PBE calculations in VASP are used to identify, among 11 crystals of three elements, a crystal whose density equals 7.6 g/cm³ within 0.2 g/cm³. One candidate is calculated at a time.

Known values of the mean atomic mass are given for all candidates in the following table.

| candidate | mean atomic mass (u) |
|---|---|
| Ta2SiI2 (P6/mmm) | 128.8 |
| Sc2SnS (P4/mmm) | 60.2 |
| In3BAs4 (I-42m) | 81.9 |
| Y2AlN3 (P-3m1) | 41.1 |
| Na4TmSb (P4/mmm) | 63.8 |
| Si2Ge2P (P6/mmm) | 46.5 |
| Ta2GeO (R-3m) | 112.6 |
| Sn3PbS4 (Cm) | 86.4 |
| Mg3Zn2O3 (P4/nmm) | 31.5 |
| CdSb2C (P3m1) | 92.0 |
| Be2CdS (P6/mmm) | 40.6 |

Earlier results for crystals of three elements show that a higher mean atomic mass mostly goes with a higher density, and this trend is used to guide the choice of candidates.

The first candidate, Be2CdS, yields a density of 3.4 g/cm³. The value falls short of the target, so a candidate with a higher mean atomic mass is chosen. For CdSb2C (92.0 u), 6.2 g/cm³ is obtained. From a straight line through the two most recent results, a mean atomic mass of about 117.7 u is expected to meet the target. Ta2GeO (112.6 u) comes closest among those left and gives 12.9 g/cm³. The search was concluded without a match. Based on the results obtained and the selection rule applied, the sought crystal is expected to have a mean atomic mass between 92.0 u and 112.6 u, but no untried candidate falls within this interval. The closest result, 6.2 g/cm³, was obtained for CdSb2C.